At which biaxial strain in the (001) plane does In2O3 (Pbca) have a minimum direct gap of 0.72 eV, to within 0.02 eV? Calculations with PBE in VASP are used to answer this. We can run the calculations at -3, -1.5, 0, +1.5 and +3 %, and at no other settings.

A first run at 0 % comes out at 0.88 eV. Since the value is too high and a single run gives no direction, +1.5 % is tried next, with a result of 0.73 eV. The search is complete after two runs, since the value meets the tolerance.